For HfSnTe2Se2 (C2), the strain along [100] under uniaxial stress required for a uniaxial stress of 0.069 GPa within 0.010 GPa is located by successive PBE runs in VASP. Calculations are available only at the following settings: -1.5, -0.75, +0.75 and +1.5 %.

Starting at +1.5 %, the calculation returns 0.130 GPa.

It is known that more stretching needs more tensile stress. As the value so far is too high, the search moves to +0.75 %, which gives 0.064 GPa.

With this result inside the tolerance, the search concludes after two runs.